For Ga2AsP (P-4m2), the aim is to locate the biaxial strain in the (001) plane at which the maximum zone-centre phonon frequency without LO shift equals 325.7 cm⁻¹ within 0.4 cm⁻¹. The runs below were done with PBE in VASP 6.6.1. For this question the available runs cover -0.5, 0, +0.5 and +1 % only.

A first calculation at 0 % returns 331.4 cm⁻¹. The value lies above the target. With only one point it is unclear in which direction to move, so the next run is at +1 %. It gives 325.8 cm⁻¹. With this the result falls inside the tolerance, so no further runs are needed.